For AlBN2 (P-4m2), the aim is to find the biaxial strain in the (001) plane at which the Poisson's ratio becomes 0.215, within 0.001. This was done with PBEsol, using Quantum ESPRESSO. Keep in mind that we can run it at 0, +1.5, +3 and +4.5 %, and at no other setting.

Starting at 0 %, the result was 0.227. Next comes +1.5 %, with a result of 0.215. The reason for this choice is that the first run, at an end of the available settings, gave a value that was too high, which leaves only one side open. This result is close enough to 0.215, so no further runs are needed. The search took two runs in total.